Finding the pressure at which BP (zinc blende) reaches a set band gap

Using r2SCAN in Quantum ESPRESSO 7.5, runs at several settings of pressure are made until the band gap of BP (zinc blende) lies within 0.007 eV of 1.365 eV. All structures come from an earlier relaxation with PBEsol, a different method. Runs can be done only at 0, 5, 10 and 20 GPa.

The first run, at 0 GPa, gives 1.396 eV. At the outermost setting the value was already too high. The remaining settings therefore all lie on one side, and 10 GPa comes next, giving 1.326 eV. The straight line through the last two points meets the target near 4.4 GPa. Next, then, is 5 GPa, with 1.361 eV. Here the result meets the target of 1.365 eV within the tolerance, and the search is finished.